Tuning the in-plane stress of ScInN2 (R-3m) through the biaxial strain in the (0001) plane

We searched for the biaxial strain in the (0001) plane that gave ScInN2 (R-3m) an in-plane stress of 3.1 GPa, within 0.7 GPa. The calculations used PBEsol in the unnamed code. The answer had to come from runs at -1.6, -0.8, +0.8 and +1.6 %. Those were the only settings allowed.

The search began at -1.6 %, which gave -7.5 GPa. So far the result was too low. It is known that more stretching needs more tensile stress. That pointed to -0.8 % as the next setting. The run gave -3.7 GPa. We drew a straight line through the last two results. It hit the target near +0.63 %. We ran the closest setting, +0.8 %, and got 3.4 GPa. That met the tolerance. The search was over after three runs.